# Finding the biaxial strain in the (100) plane that gives Al3CoNi (Imm2) the wanted volume per atom

We want the biaxial strain in the (100) plane at which Al3CoNi (Imm2) has a volume per atom of 13.327 Å³, give or take 0.020 Å³. I used PET-OMat-S in UPET 0.3.1 to find it. At the moment the only settings I can compute are -1, -0.5, 0, +0.5 and +1 %.

At -1 %, the first result is 13.187 Å³.

The current value is too low. The relevant fact here is that stretching a crystal usually gives it more volume. Following it, the next setting is -0.5 %. That run gives 13.262 Å³.

A linear estimate through the last two runs points to about -0.07 %. 0 % is the nearest setting available, and it gives 13.336 Å³.

This is close enough to 13.327 Å³. The search ends after three runs.